At what pressure does the mean nearest-neighbour distance of NbC (rock salt) come to 2.214 Å, within 0.001 Å? To answer this, we ran calculations with PBEsol in the unnamed code at a sequence of settings. Our runs are restricted to 0, 2.5, 5, 7.5 and 10 GPa, which means any answer must come from among these points.

A first run at 0 GPa yielded 2.225 Å.

The value obtained so far was too high, and since pressure usually brings the atoms closer together, the search moved to 2.5 GPa, which gave 2.219 Å.

A straight line through the last two runs reaches the target at about 4.6 GPa. The nearest available setting is 5 GPa, and the run there gave 2.214 Å.

That is close enough to the target of 2.214 Å, and no further runs were needed.

All of the runs described above appear in the next table, listed in the sequence in which they were made.

| pressure (GPa) | mean nearest-neighbour distance (Å) |
|---|---|
| 0 | 2.225 |
| 2.5 | 2.219 |
| 5 | 2.214 |